### Strain along [001] under uniaxial stress required for a given volume per atom of Ni3PtSi3Ge (Pm)

This memo describes a search for the strain along [001] under uniaxial stress at which Ni3PtSi3Ge (Pm) has a volume per atom of 13.209 Å³, with a tolerance of 0.010 Å³. The calculations use SevenNet-l3i5 in SevenNet 0.13.0. Calculations are available only at the following settings: -3, -1.5, 0, +1.5 and +3 %.

The first run, at -1.5 %, gives 13.226 Å³. At this stage the result is too high. It is known that stretching a crystal usually gives it more volume. The search therefore moves to -3 %, where the value is 13.177 Å³. No setting is found. The target of 13.209 Å³ falls between the results of -3 % and -1.5 %, which are adjacent settings, and neither is within the tolerance. The result for -1.5 %, 13.226 Å³, is the closer of the two. Linear interpolation gives about -2.0 % as the setting that would meet the target.